# Setting the Debye temperature of SiO2 (rutile) by varying the pressure

The aim of this part is to find the pressure at which the Debye temperature of SiO2 (rutile) reaches 1206.84 K, to within 2.00 K, using PBEsol calculations in VASP. Only the settings 0, 4, 8 and 16 GPa were available for the runs.

The search begins at 4 GPa, where the result is 1183.11 K. Because the value is too low and the direction is not yet known, the next run was made at 16 GPa, and it gives 1206.20 K. This meets the target of 1206.84 K within the tolerance, which brought the search to an end.